The task is to identify, among 14 crystals of four elements, a crystal whose net spin moment per atom equals 0.95 μB within 0.04 μB. Calculations are performed with PBEsol in Quantum ESPRESSO 7.5 for one candidate at a time.

Earlier calculations provide the density of states near the Fermi level for every candidate, and these values are collected in the table below.

| candidate | structure | DOS within 0.2 eV of the Fermi level (states/eV per atom) |
|---|---|---|
| La2HfCoO6 | P4/mmm | 0.18 |
| SrCaCo4As4 | C2/m | 0.63 |
| MnCoNi2B2 | Fmm2 | 0.85 |
| Cd2Fe3Co3C2 | P4mm | 0.86 |
| TiCrCo2Sb2 | R3m | 0.55 |
| KTiSeO | Pmm2 | 0.53 |
| Ba2NbRuO6 | P4/mmm | 0.31 |
| Sr2RuSnO6 | Fm-3m | 0.41 |
| TiCo3Pt3Mo | P-4m2 | 0.74 |
| Y2Co2S3O3 | P-4m2 | 0.64 |
| MgCoPb2O4 | P4/mmm | 0.42 |
| Co4NiCu2Ir | P2/m | 1.16 |
| Fe2CoNi2Pt3 | Pmmm | 0.61 |
| Zn2Fe3Co3C2 | P4mm | 0.72 |

Earlier results for crystals of four elements show that those with a higher density of states near the Fermi level mostly also have a larger net spin moment per atom, and this guides the choice of the next candidate.

The first candidate is MgCoPb2O4, for which the net spin moment per atom comes out as 0.07 μB. Since the result lies below the target, we turn to a crystal with a higher density of states near the Fermi level, namely Co4NiCu2Ir at 1.16 states/eV per atom. It gives 0.97 μB. This crystal thus meets the target within the tolerance, which concludes the search after two runs.